This entry searches 13 silicon-doped crystals for a substitution energy of 2.6 eV within 0.1 eV. Each candidate is calculated in turn with MACE-MPA-0+D3(BJ) in MACE. Earlier calculations give the change in volume per atom of each candidate, listed below.

| candidate | crystal structure | defect | change in volume (%) |
|---|---|---|---|
| InAlN2 | P3m1 | Si-doped, cell of 36 atoms | 4.41 |
| Ga4SbAsP2 | P3m1 | Si-doped, cell of 32 atoms | -2.09 |
| Ga2SeS | P-6m2 | Si-doped, cell of 32 atoms | -0.46 |
| TaBO4 | I4_1/amd | Si-doped, cell of 36 atoms | 2.74 |
| B6P | R-3m | Si-doped, cell of 28 atoms | 2.63 |
| AlGaCu2O4 | P-3m1 | Si-doped, cell of 32 atoms | -1.85 |
| AlGa2AsP2 | P3m1 | Si-doped, cell of 24 atoms | -0.05 |
| AlGa4InAs2P4 | Cm | Si-doped, cell of 36 atoms | 0.56 |
| Ga3InSe4 | P3m1 | Si-doped, cell of 32 atoms | -1.95 |
| Al4TeSe2S | P3m1 | Si-doped, +0.75% biaxial strain in the (0001) plane, cell of 32 atoms | -0.57 |
| GaBP2 | P3m1 | Si-doped, cell of 36 atoms | -0.60 |
| ScAlN2 | R-3m | Si-doped, cell of 32 atoms | -0.82 |
| GaInSe2 | P-6m2 | Si-doped, cell of 32 atoms | -0.53 |

Within silicon-doped crystals, earlier data link a larger change in volume per atom with a higher substitution energy in most cases. This guides the choice, and the rule is not applied beyond silicon-doped crystals.

Si-doped GaBP2 comes first and gives -0.2 eV. Below target, so a larger change in volume per atom is needed. Si-doped InAlN2, at 4.41 %, gives 3.7 eV. The last two results, joined by a straight line, point to a change in volume per atom of about 3.00 %. Of the remaining crystals, Si-doped TaBO4 (2.74 %) is nearest, with 0.4 eV. No untried candidate has a change in volume per atom between 2.74 % and 4.41 %, the interval indicated by the search rule and the results obtained. The search stopped after three runs. Closest value: 3.7 eV, for Si-doped InAlN2.